### The minimum direct gap of crystals that contain selenium: a targeted search

Which of 11 crystals that contain selenium has a minimum direct gap of 5.32 eV, within 0.10 eV? The candidates are calculated one by one with TASK in GPAW. Prior to these calculations, all structures were relaxed with LDA.

Prior to the search, the mean atomic mass of each candidate is known. These values are given below.

```json
[
  {"candidate": "Y2CdSe4 (spinel)", "mean atomic mass (u)": 86.59},
  {"candidate": "Zn6SeS5 (P3m1)", "mean atomic mass (u)": 52.63},
  {"candidate": "Mg6SeS5 (P3m1)", "mean atomic mass (u)": 32.09},
  {"candidate": "LiBSe2 (P3m1)", "mean atomic mass (u)": 43.92},
  {"candidate": "ZrHf2TiSe8 (P-42m)", "mean atomic mass (u)": 93.99},
  {"candidate": "GaInSe2 (I4/mcm)", "mean atomic mass (u)": 85.62},
  {"candidate": "Hg6SeS5 (P3m1)", "mean atomic mass (u)": 120.23},
  {"candidate": "Sc2GeTe3Se (Imm2)", "mean atomic mass (u)": 89.19},
  {"candidate": "Cd6SeS5 (P3m1)", "mean atomic mass (u)": 76.14},
  {"candidate": "Pb3TeSeS (P3m1)", "mean atomic mass (u)": 143.37},
  {"candidate": "Cd6Te3SeS2 (Cm)", "mean atomic mass (u)": 100.03}
]
```

In earlier results for crystals that contain selenium, the mean atomic mass and the minimum direct gap mostly move in opposite directions: a higher mean atomic mass goes with a smaller minimum direct gap. This is used to select candidates.

A first calculation for GaInSe2 yields 0.53 eV. This is too low, so a crystal with a lower mean atomic mass is taken next: LiBSe2, whose mean atomic mass is 43.92 u. It gives 0.92 eV. As the value falls short of the target, the next candidate is chosen with a lower mean atomic mass. This is Mg6SeS5 (32.09 u), which yields 5.36 eV. This crystal is the one looked for, and no further candidates need to be examined.